I want to find the share of Y replaced by Sc at which Y4ZrHfO10 (Amm2) has a Debye temperature of 442.82 K, to within 4.00 K. The runs use SevenNet-0 in SevenNet 0.13.0. The setup allows runs at 25, 50, 75 and 100 %, with no settings in between or beyond these.

At 25 % the result is 418.80 K.

Only one direction is open now. The first run used the setting at the edge of the range and fell short, so the next run uses 75 %. Its result is 469.06 K.

Linearly, the last two runs point to about 49 %. The run at 50 %, as close as the settings allow, gives 442.30 K.

With this result inside the tolerance, the search is complete after three runs.